# Finding the pressure that gives CaSi (Cmcm) a chosen density

The density of CaSi (Cmcm) is to reach 2.590 g/cm³ within 0.010 g/cm³. The pressure needed is found by calculations with PET-OMat-S in UPET 0.3.1. Only the settings 0, 2, 4, 6 and 8 GPa are available for runs.

At 0 GPa: 2.379 g/cm³. The result is too low, and pressure raises the density. The search therefore continues with 2 GPa, giving 2.466 g/cm³.

The last two runs, joined by a straight line, put the target near 4.9 GPa. At 4 GPa, the closest setting available: 2.543 g/cm³. A straight line through the last two results points to about 5.2 GPa. The nearest setting, 6 GPa, gives 2.616 g/cm³. The available settings cannot reach 2.590 g/cm³ within tolerance. It falls between the results for the neighbours 4 GPa and 6 GPa, of which 6 GPa is nearer at 2.616 g/cm³. Linear interpolation suggests a setting of about 5.3 GPa.